In search of the right biaxial strain in the (001) plane: the mean nearest-neighbour distance of KLaRu2O6 (Amm2)

Calculations with PBEsol, performed in SIESTA, are used to locate the biaxial strain in the (001) plane at which KLaRu2O6 (Amm2) has a mean nearest-neighbour distance of 2.092 Å, within 0.002 Å. Within this study, a crystal can be computed at 0, +1.2, +2.4 and +3.6 % only.

Starting at +2.4 % gives a value of 2.102 Å.
It is well established that stretching a crystal usually moves its atoms apart. As the current result was too high, the setting +1.2 % was the sensible next choice, and it returned 2.091 Å.
With this result inside the tolerance, the search is complete after two runs.